At what share of Si replaced by Sn does the mean nearest-neighbour distance of Si3Ge3N8 (Pm) reach 1.839 Å, within 0.007 Å? Calculations with PET-OMAD-S in UPET 0.3.1 answer this question. Calculations can be run only at the settings 0, 33.3, 66.7 and 100 %.

At 33.3 %, the calculation yields 1.801 Å. The result lies below the target. A single run cannot reveal the trend, so the next run is at 66.7 %. The value there is 1.837 Å. The result falls within the tolerance around the target. The search is complete after two runs.